Searching crystals of space group Amm2 for a wanted minimum direct gap

Calculations with PBE in SIESTA 5.4.2, one candidate at a time, should find which of 8 crystals of space group Amm2 has a minimum direct gap of 1.4 eV within 0.1 eV.

The following table collects the formation energy of the candidates, as earlier calculations give it.

| candidate | formation energy (eV/atom) |
|---|---|
| MgZn3O4 | -1.74 |
| Hf3TiO8 | -3.45 |
| TaPb2BiO6 | -1.78 |
| Al4SbP3 | -0.46 |
| BaSn2PbO6 | -1.71 |
| KScSn2O6 | -1.86 |
| Ba3ZrTiSnO9 | -2.96 |
| ZrTiPb2O6 | -2.53 |

The choice follows a trend from earlier results for crystals of space group Amm2: those with a higher formation energy mostly have a smaller minimum direct gap. The search starts with Hf3TiO8, whose minimum direct gap comes out as 2.9 eV. Too high, so we pick a crystal with a higher formation energy, namely BaSn2PbO6 at -1.71 eV/atom. It yields 1.1 eV. A linear estimate from the last two results points to a formation energy near -2.00 eV/atom. The closest remaining candidate is KScSn2O6 (-1.86 eV/atom), which yields 1.4 eV. This value meets the target of 1.4 eV, so the search has found its crystal.